Screening films with (010) faces for a target ionisation energy

Which of 10 films with (010) faces has an ionisation energy of 5.7 eV, to within 0.1 eV? To answer this, candidates are calculated one after another with PBE in VASP. The candidates and their band gap, as known from earlier calculations, are given in the table below.

```
candidate       crystal structure    film  band gap (eV)
GaInAsP(010)               Pmc2_1  14.3 Å           0.72
HfTiO4(010)                P2_1/m   7.3 Å           3.44
AlInO3(010)                    Cc   6.1 Å           2.01
Ag2Te(010)                 P2_1/c   6.8 Å           0.80
LiAg3Br4(010)                C2/m   4.1 Å           2.67
RbAuBr3(010)                 C2/m  11.2 Å           0.99
Sc3AlInN5(010)               Imm2   6.8 Å           1.22
ZrTiN2O(010)                   Cc   8.1 Å           1.76
ZnCdHgTe3(010)                 Cm   6.9 Å           1.22
Zn2SeS(010)                Pmc2_1  20.5 Å           1.59
```

For films with (010) faces, earlier results indicate that the ionisation energy is mostly higher where the band gap is larger. This trend is used to choose the next candidate.

1. The search begins with Sc3AlInN5(010), which gives 4.0 eV.
2. The value is below the target. A larger band gap is therefore sought, and LiAg3Br4(010) (2.67 eV) is calculated next, giving 6.3 eV.
3. A straight line through the last two results puts the target at a band gap of about 2.29 eV. Of the remaining candidates, AlInO3(010) comes closest, at 2.01 eV, and gives 6.4 eV.
4. With AlInO3(010), the result moves in the opposite direction to that suggested by the rule of thumb. The band gap is clearly not all that counts, and the search continues with the remaining candidates. As the result exceeds the target, the next candidate should have a smaller band gap. Zn2SeS(010), at 1.59 eV, is chosen and yields 5.7 eV.

This crystal therefore meets the target of 5.7 eV, and the search concludes after four runs.